Search among crystals of space group P4/mmm for a chosen formation energy

Which of 13 crystals of space group P4/mmm has a formation energy of -0.670 eV/atom, within 0.100 eV/atom? The formation energy is calculated for one candidate at a time with PBEsol in GPAW.

The table lists the mean nearest-neighbour distance of each candidate, taken from earlier calculations.

```
candidate  mean nearest-neighbour distance (Å)
Nb2RuMo                                   2.74
CdPbSeS                                   2.87
Sr2ZrMoO6                                 2.17
Hg2Ir                                     2.75
HfVN2                                     2.17
LuCd2Pt                                   2.87
HfGeSO2                                   2.29
Cd2TeSe                                   2.90
Fe4Co3Pd                                  2.45
ZrHfCO                                    2.28
AlGaIr2                                   2.60
Hf5Nb3C8                                  2.24
La2AlRuO6                                 2.06
```

Within crystals of space group P4/mmm, the formation energy is mostly higher where the mean nearest-neighbour distance is larger. Earlier results show this trend. It guides which candidate comes next.

La2AlRuO6 is calculated first. It gives -2.709 eV/atom.

Too low. Nb2RuMo is chosen next for its larger mean nearest-neighbour distance of 2.74 Å. The result is -0.224 eV/atom.

By a straight line through the last two results, the target lies at a mean nearest-neighbour distance of about 2.62 Å. Among those not yet calculated, AlGaIr2 is closest, with 2.60 Å. Its result is -0.650 eV/atom.

That is close enough to -0.670 eV/atom. This crystal is the one looked for.